At which strain along [001] under uniaxial stress does the volume per atom of MnFeNi6 (P4/mmm) reach 11.241 Å³, within 0.004 Å³? We answer this with PBE calculations in VASP. The choice is limited to -0.8, 0, +0.8 and +1.6 %. A run at a setting in between is not possible.

At 0 %, the first run gives 11.264 Å³.

The last run gives a value that is too high. The next setting follows from the fact that stretching a crystal usually gives it more volume. It is -0.8 %, and it gives 11.239 Å³.

This meets the target. The search is over after two runs.